To establish the strain along [111] under uniaxial stress that gives BP (zinc blende) a transverse strain of 0.24 % (tolerance 0.02 %), a series of PET-OMat-S calculations was performed with UPET. Runs are available at -2.4, -1.2, +1.2 and +2.4 % and at no other settings.

At −1.2 %, the initial run gave a value of 0.11 %.

The next setting, −2.4 %, was selected on physical grounds: the value so far was too low, and a crystal that is stretched in one direction usually shrinks across it. This run gave 0.23 %. The result is within the tolerance, and no further runs were needed. In total the search took two runs.